What we want is the share of Te replaced by Se at which CdCu2SiTe4 (Aem2) has a lattice parameter a of 8.498 Å, give or take 0.030 Å. To find it, we run PBEsol calculations in the unnamed plane-wave code. Here the choice is fixed in advance: a run is possible at 0, 12.5, 62.5, 87.5 and 100 % and at no other setting.

At 100 %, the first calculation comes out at 7.887 Å.

Look at where we started: an end of the range, and the value was already too low. Only one direction is left, so we go to 62.5 %, which gives 8.088 Å.

Still short of the target after that step, so the next run goes further, to 12.5 %. It gives 8.422 Å.

A linear estimate from the last two runs points to about 1 %. Taking the nearest available setting, 0 %, we get 8.493 Å.

Here the result is inside the tolerance, and the search is done after four runs.